Using LAMMPS with rigid-ion Morse, runs at several values of the biaxial strain in the (001) plane are made until the in-plane stress of TiSi2O6 (C2) is within 0.100 GPa of -0.863 GPa. Runs are available only at the following settings: -1.6, -0.8, +0.8 and +1.6 %.

A first run at +0.8 % yields 0.525 GPa. So far the result is too high. It is known that more stretching needs more tensile stress, which points the search toward -0.8 %. That run gives -0.554 GPa.

A linear estimate from the last two runs points to about -1.26 %. The run is made at -1.6 %, the nearest available setting, and yields -1.140 GPa. The search ends without a match. Settings -1.6 % and -0.8 % are neighbours, and the target of -0.863 GPa falls between their results, yet both miss the tolerance. The nearer one is -1.6 %, which gives -1.140 GPa. Drawing a straight line between the two results puts -0.863 GPa at roughly -1.22 %.